**Determination of the biaxial strain in the (001) plane at which In2CdSnSb4 (Cm) attains a target density**

Target: a density of 5.427 g/cm³ (tolerance 0.006 g/cm³) for In2CdSnSb4 (Cm), adjusted through the biaxial strain in the (001) plane. Method: PBEsol, CP2K. Calculations are available only at -0.75, 0, +0.75 and +1.5 %.

A first run was made at 0 %. It gives 5.507 g/cm³. The result is too high. The side of the next step is fixed by the fact that stretching a crystal usually lowers its density, and the run at +1.5 % gave 5.424 g/cm³. This is within the tolerance, and the search ends after two runs.